This entry records a search among 10 crystals of space group P3m1 that contain arsenic for one with a band gap of 0.73 eV, within 0.05 eV. Candidates are calculated one after another with LDA, using the unnamed code.

The candidates and their mean nearest-neighbour distance, taken from earlier calculations, are shown below.

| candidate | mean nearest-neighbour distance (Å) |
|---|---|
| GaInAs2 | 2.49 |
| Al3As2P | 2.39 |
| Al6Sb3As2P | 2.49 |
| AlGa2As3 | 2.43 |
| GaAlAs2 | 2.43 |
| Ga3AsP2 | 2.35 |
| In2AsP | 2.55 |
| In3AsP2 | 2.54 |
| Al3AsP2 | 2.37 |
| Al2InAs3 | 2.46 |

Among crystals of space group P3m1 that contain arsenic, a larger mean nearest-neighbour distance has mostly gone with a smaller band gap in earlier results. The search uses this to pick the next candidate. Al3AsP2 is tried first and gives 1.21 eV. The result exceeds the target, so a crystal with a larger mean nearest-neighbour distance is needed. AlGa2As3, with 2.43 Å, gives 0.78 eV. This is the crystal that matches 0.73 eV, so the search finishes here.